Which share of Sb replaced by Au brings the lattice parameter a of Sb (R-3m) to 4.2561 Å? We accept anything within 0.0030 Å. To find out, we run PBEsol in the unnamed plane-wave code. The catch is that runs exist for 0, 1.85, 3.12 and 6.25 % and for nothing in between.

The first run is at 0 %. It gives 4.3202 Å.

With the extreme setting yielding an excessive value in the first run, the remaining candidates all lie on a single side. The subsequent calculation at 1.85 % returns 4.2937 Å.

Draw a straight line through the last two runs. It hits the target at about 4.5 %. The nearest setting we can use is 3.12 %, and it gives 4.2744 Å.

We moved toward the target but stopped short. The next run is at 6.25 %, further on. That gives 4.2569 Å.

That result falls inside the tolerance. The search ends here, with four runs in total.